The question for BN (single layer) is at which share of B replaced by Al its maximum zone-centre vibration frequency reaches 1236.40 cm⁻¹, within 10.00 cm⁻¹. We answer it with PET-MAD-S 1.6 calculations in UPET. Runs exist for 0, 33.3, 66.7 and 100 % and for no other settings, so the question has to be answered on this grid.

Our first run is at 33.3 %. It gives 1199.26 cm⁻¹. We are below the target, and with only one run the way forward is not clear. At 66.7 % the value is 1170.29 cm⁻¹. The direction was wrong, and we switch to 0 %, on the other side. There the value is 1229.86 cm⁻¹. This agrees with the target within the tolerance, which concludes the search.